Which of 11 films with (11-20) faces reaches a surface energy of 1.9 J/m², within 0.1 J/m²? To answer this, the surface energy is computed with PET-MAD-S 1.6 in UPET 0.3.1 for one candidate at a time. The following table gives the mean nearest-neighbour distance of the candidates, taken from calculations made earlier.

```json
[
  {"candidate": "SiGe2C(11-20)", "crystal structure": "P3m1", "film": "5.4 Å", "mean nearest-neighbour distance (Å)": 2.0462},
  {"candidate": "GaInP2(11-20)", "crystal structure": "R3m", "film": "4.1 Å", "mean nearest-neighbour distance (Å)": 2.3495},
  {"candidate": "CdHg2Te2S(11-20)", "crystal structure": "P3m1", "film": "9.1 Å", "mean nearest-neighbour distance (Å)": 2.6525},
  {"candidate": "SiC2(11-20)", "crystal structure": "P-3m1", "film": "7.3 Å", "mean nearest-neighbour distance (Å)": 1.5883},
  {"candidate": "SrLa(11-20)", "crystal structure": "WC type", "film": "11.6 Å", "mean nearest-neighbour distance (Å)": 3.4392},
  {"candidate": "Cd3HgTe3Se(11-20)", "crystal structure": "R3m", "film": "4.5 Å", "mean nearest-neighbour distance (Å)": 2.7014},
  {"candidate": "PdBi(11-20)", "crystal structure": "NiAs type", "film": "8.6 Å", "mean nearest-neighbour distance (Å)": 2.7679},
  {"candidate": "GeSn4Te5(11-20)", "crystal structure": "R-3m", "film": "4.4 Å", "mean nearest-neighbour distance (Å)": 2.8948},
  {"candidate": "CoPtSeO(11-20)", "crystal structure": "R3m", "film": "9.2 Å", "mean nearest-neighbour distance (Å)": 2.0118},
  {"candidate": "HfTiN2(11-20)", "crystal structure": "P-6m2", "film": "4.5 Å", "mean nearest-neighbour distance (Å)": 2.0091},
  {"candidate": "MgZnHgS3(11-20)", "crystal structure": "P3m1", "film": "6.0 Å", "mean nearest-neighbour distance (Å)": 2.3566}
]
```

In earlier results for films with (11-20) faces, crystals whose mean nearest-neighbour distance is larger mostly have a surface energy that is lower, which serves as a guide for the selection.

Starting the search, PdBi(11-20) is calculated first and gives 0.8 J/m².

With the last result too low, SiGe2C(11-20) is chosen next for its smaller mean nearest-neighbour distance of 2.0462 Å. Its calculation gives 1.0 J/m².

The result falls short of the target, so the search moves to SiC2(11-20), whose mean nearest-neighbour distance of 1.5883 Å is smaller. It gives 1.9 J/m².

Since the result lies within the tolerance around the target of 1.9 J/m², this crystal is the one sought, and the search is complete.